## Matching a target effective electron mass within crystals of three elements

To find a crystal among 8 crystals of three elements with an effective electron mass of 0.39 mₑ to within 0.06 mₑ, sequential PBE calculations were carried out in VASP. The minimum direct gap of each candidate, known from earlier calculations, is listed below.

```
candidate,structure,minimum direct gap (eV)
AlIn3P4,P-43m,1.07
RbAgSe,I4/mmm,1.80
Hf3TiO8,C222,3.00
ZnTeO4,Pnma,1.08
CaY2Se4,spinel,2.16
BaNa2S2,P-3m1,2.95
CaTa2O6,P4_2/mnm,2.61
CaCO3,R-3c,5.10
```

Earlier results for crystals of three elements showed that those with a larger minimum direct gap mostly had a larger effective electron mass. This trend guided the choice of candidates. For CaY2Se4, calculated first, the effective electron mass came out as 0.51 mₑ. This result was too high, so a crystal with a smaller minimum direct gap was taken next: RbAgSe, with 1.80 eV, gave 0.42 mₑ. This crystal was therefore identified as the one sought, and the search ended after two runs.